The lattice parameter a of crystals of space group P-42m that contain arsenic: picking a crystal that meets a target

We are looking for a lattice parameter a of 6.143 Å, within 0.040 Å, among 14 crystals of space group P-42m that contain arsenic. The lattice parameter a is calculated for one crystal at a time, with PET-OMat-S in UPET. The candidates and their known mean atomic mass are as follows.

| candidate | mean atomic mass (u) |
|---|---|
| Cu2AuAsS4 | 65.90 |
| Mg3Zn3As4 | 56.87 |
| AlIn7As8 | 89.38 |
| Al4SbAs2P | 51.31 |
| In4SbAs2P | 95.23 |
| AlGa2AsN4 | 37.17 |
| AlGaIn2As4 | 78.25 |
| Al4As2PN | 37.84 |
| Ga4As2PN | 59.21 |
| Mg3Cd3As4 | 70.98 |
| Ga4SbAs2P | 72.68 |
| Zn3Cd3As4 | 83.31 |
| Ag2AuAsS4 | 76.98 |
| AlGa2InAs4 | 72.62 |

Among crystals of space group P-42m that contain arsenic, a higher mean atomic mass has mostly gone with a larger lattice parameter a in earlier results, which tells us where to look.

Our first calculation is for In4SbAs2P, and it gives a lattice parameter a of 6.251 Å. Since the result exceeds the target, the next candidate has a lower mean atomic mass. This is AlIn7As8 (89.38 u), which gives 6.130 Å. The result is close enough, so the search can stop here with this crystal.